**Determination of the biaxial strain in the (001) plane at which Ni2Pt2SiGe3 (Pm) attains a given density**

The question to be answered is at which biaxial strain in the (001) plane the density of Ni2Pt2SiGe3 (Pm) reaches 10.6 g/cm³, within 0.1 g/cm³. It is answered by calculations with PBEsol in VASP. It is assumed that runs are possible at -3, -1.5, 0, +1.5 and +3 % and at no other settings.

A first run is made at 0 %, and a value of 10.9 g/cm³ is obtained. The next setting is fixed by the observation that stretching a crystal usually lowers its density. As the present value is too high, the run is made at +3 %. It gives 10.6 g/cm³. This value is accepted, as it lies within the tolerance of the target.